## A target effective hole mass among single layers

Which of 10 single layers has an effective hole mass of 3.057 mₑ, within 0.100 mₑ? We calculate the effective hole mass candidate by candidate with PBE+D3 in CP2K. The structures come from a prior relaxation with PBE+D3(BJ).

We take the minimum direct gap of each candidate from earlier calculations and collect it in the table below.

| candidate | minimum direct gap (eV) |
|---|---|
| SnS2 | 1.85 |
| BiSb3Te6 | 0.96 |
| CaBiS2F | 0.72 |
| Hg2GeO4 | 2.67 |
| GaSe | 2.11 |
| GaAgBr4 | 1.43 |
| GeP | 1.83 |
| Sb2Se3 | 0.85 |
| In2SeS | 1.83 |
| SiS2 | 3.46 |

Earlier results indicate that, among single layers, the effective hole mass is mostly larger when the minimum direct gap is larger. We let this guide the search.

1. We begin with BiSb3Te6 and find 0.246 mₑ.
2. To raise the result, we pick SnS2, whose minimum direct gap is larger at 1.85 eV. The calculation gives 0.462 mₑ.
3. Too low. Next comes Hg2GeO4, with a larger minimum direct gap of 2.67 eV. We obtain 6.127 mₑ.
4. Drawing a straight line through the last two results, we expect the target at a minimum direct gap of about 2.23 eV. The nearest candidate left is GaSe (2.11 eV), which yields 2.989 mₑ.

This crystal matches the target of 3.057 mₑ, and the search stops after four runs.